Question: at which strain along [001] under uniaxial stress does the magnetocrystalline anisotropy per volume of Mn3Ge (Cu3Au type) reach 0.986 MJ/m³, within 0.090 MJ/m³? Calculations with WC in GPAW are used to answer it. The available settings are restricted to -3, -1.5, 0, +1.5 and +3 %.

A first calculation at +3 % gives -0.815 MJ/m³. Because the starting setting lies at the edge of the range and its result is too low, the remaining settings all lie on one side. Of these, +1.5 % is run next and yields -0.416 MJ/m³.

Fitting a straight line to the last two results puts the target near −3.8 %. The run is made at −3 %, the nearest available setting, and gives 1.007 MJ/m³. With this result inside the tolerance of the target, the search is complete.